The aim is a density of states near the Fermi level of 0.40 states/eV per atom (tolerance 0.01 states/eV per atom) for MoP (WC type), to be reached by varying the biaxial strain in the (0001) plane. Calculations use PBEsol in Elk. These calculations start from structures relaxed with PBE. Calculations are available only at 0, +1.2, +2.4 and +3.6 %.

We start at +2.4 % and obtain 0.48 states/eV per atom.

This is too high, and one run does not show which direction lowers it. A second run at 0 % gives 0.40 states/eV per atom. This value falls inside the tolerance, which concludes the search.